At what share of Ge replaced by Si does the formation energy of Ge3N4 (Fd-3m) reach -0.45 eV/atom, to within 0.05 eV/atom? This question is addressed here by calculations with SevenNet-0 in SevenNet. The set of settings at which calculations were possible is limited to 0, 16.7, 50, 83.3 and 100 %.

The starting point is 100 %, for which the calculation returns -0.98 eV/atom. A value that is too low at an extreme setting leaves only one direction open. Accordingly, 50 % was examined next, and it gave -0.42 eV/atom. The target is thus reached within the tolerance, and the search ends here.